### Finding a given band gap among crystals that contain magnesium

Which of 12 crystals that contain magnesium comes to a band gap of 0.619 eV, give or take 0.100 eV? To find out, optB86b-vdW calculations in VASP are run for one candidate at a time.

Earlier calculations have already provided the formation energy of every candidate, summarised in the table that follows.

```
candidate       structure  formation energy (eV/atom)
LiMgHgPd            F-43m                      -0.447
Mg2ZnO3             P-6m2                      -2.453
SrMg2O3              Immm                      -2.918
MgS              wurtzite                      -1.585
LiMgAuPd            F-43m                      -0.513
MgMnBi       half-Heusler                       0.206
MgSiAsP        I2_12_12_1                      -0.367
Na2MgSn          P6_3/mmc                      -0.238
MgZn3TeSe2S            Pm                      -0.743
MgGeAs2             I-42d                      -0.256
Mg3ZnO4            P4/mmm                      -2.612
Mg2Hg3SeS4            R3m                      -0.684
```

Earlier results for crystals that contain magnesium show that those with a higher formation energy mostly have a smaller band gap, and this guides the choice of candidates.

The first candidate is Mg2ZnO3, with a calculated band gap of 1.919 eV.

That is too high, so a crystal with a higher formation energy is chosen next: MgS, whose formation energy is -1.585 eV/atom. It gives 3.449 eV.

Contrary to the rule of thumb, MgS took the result further from the target, which shows that the formation energy does not decide the matter alone. The search goes on. Since the result lies above the target, the next candidate should have a higher formation energy. The crystal MgMnBi, with 0.206 eV/atom, gives 0.000 eV.

By a linear estimate from the last two results, the target corresponds to a formation energy near -0.115 eV/atom. The closest remaining candidate is Na2MgSn (-0.238 eV/atom), which yields 0.000 eV.

That is too low, so a crystal with a lower formation energy is chosen next: MgZn3TeSe2S, whose formation energy is -0.743 eV/atom. It gives 0.563 eV.

The target of 0.619 eV is met by MgZn3TeSe2S, at 0.563 eV, after five runs in total.